For YSi (rock salt), the uniaxial strain along x is sought at which the volume per atom comes to 25.66 Å³, with a tolerance of 0.10 Å³. Each run uses r2SCAN as implemented in the unnamed code. The available runs are restricted to the settings -4.65, -0.16, 0 and +3.61 %.

A first calculation at 0 % gives 24.83 Å³.

It is known that stretching a crystal usually gives it more volume. With the present value too low, the appropriate next setting is +3.61 %, and it gives 25.72 Å³.

The result agrees with the target of 25.66 Å³ within the tolerance, so no further run is needed.

An interpolation between the runs gives about +3.367 % for exactly 25.66 Å³.